Using rVV10 in VASP, we calculate the band gap of 11 crystals that contain tin one after another until one reaches 1.109 eV within 0.070 eV. The calculations start from structures relaxed with PBE. The table below lists the mean atomic mass of each candidate, which is known beforehand.

```
candidate,mean atomic mass (u)
Rb2SnO2 (P2_12_12_1),64.3
ZrTiSn2O6 (Pmm2),47.3
CoNiSn2 (Pmm2),88.8
SnO2 (P4_2/nmc),50.2
SnC (P6_3mc),65.4
SiSn3O8 (P2/m),42.7
SiGeSn2O8 (P2/m),38.8
Ni6Sn2B (P-62m),66.7
SnS2 (I-42d),60.9
SiGe2SnO8 (Pm),35.0
SnPbO3 (Amm2),74.8
```

Among crystals that contain tin, a higher mean atomic mass mostly goes with a smaller band gap in earlier results. We use this trend to choose the next candidate. Starting with SiGe2SnO8, we find a band gap of 1.366 eV. This is too high, so we turn to a crystal with a higher mean atomic mass: SiSn3O8, with 42.7 u, gives 1.058 eV. The result identifies this crystal as the one sought.